I want the mean nearest-neighbour distance of SrCu2O2 (I4_1/amd) to come to 1.9538 Å, within 0.0020 Å, and I search for the biaxial strain in the (110) plane that achieves this with r2SCAN calculations in VASP 6.6.1. You can choose among -2, -1, 0, +1 and +2 %, since these are the settings at which runs can be done.

I start at 0 % and get 1.9637 Å.
With the value too high, I look at what we know: stretching a crystal usually moves its atoms apart. This points me to -2 %, and that run gives 1.9448 Å.
Drawing a straight line through the last two results, I expect the target near -1.0 %. I run the closest available setting, -1 %, and get 1.9542 Å.
The result lies within the tolerance, so I am done after three runs.